At which biaxial strain in the (11-20) plane does the mean nearest-neighbour distance of MgAl2C2 (P-3m1) come to 2.1086 Å, within 0.0020 Å? Calculations with PBEsol in Quantum ESPRESSO answer this. The data set covers -1.6, -0.8, 0, +0.8 and +1.6 % and no intermediate settings.

First, at +0.8 %: 2.1051 Å.

It is known that stretching a crystal usually moves its atoms apart. With the current value too low, the next setting is +1.6 %, and it gives 2.1093 Å.

Since this lies within the tolerance of the target, no further runs are needed.

Interpolated between the runs, +1.467 % is roughly where exactly 2.1086 Å would be reached.